A target transverse speed of sound among crystals of space group Pmm2

Among 10 crystals of space group Pmm2 I want to find one with a transverse speed of sound of 3.854 km/s, within 0.080 km/s. The transverse speed of sound is computed with PET-OMat-S in UPET for one candidate after another. The table below lists the mean atomic mass of each candidate, which is already known.

| candidate | mean atomic mass (u) |
|---|---|
| Cu4Ag3Pt | 96.61 |
| MgCdPCl | 50.78 |
| Ni6Si5Ge | 47.10 |
| Ni2PtSi | 85.14 |
| ZnSiSbP | 61.55 |
| Ag2AuRu | 128.44 |
| Sc2HfNbAg4 | 99.10 |
| ScCuTeS | 67.04 |
| MgGaB2C2 | 23.28 |
| TaNb3Sb2As2 | 106.63 |

Among crystals of space group Pmm2, a higher mean atomic mass has mostly gone with a lower transverse speed of sound in earlier results, so I let that steer the search.

1. The first candidate is Ni2PtSi. It gives 1.762 km/s.
2. Since the value lies below the target, I choose a crystal with a lower mean atomic mass. This is MgGaB2C2 (23.28 u), which gives 4.008 km/s.
3. Too high, then. I move to Ni6Si5Ge, whose mean atomic mass is higher at 47.10 u, and get 2.810 km/s.

This is where the search ends without a match. The rule and the results both point to a mean atomic mass between 23.28 u and 47.10 u, and no untried candidate has one there. The nearest result belongs to MgGaB2C2, at 4.008 km/s.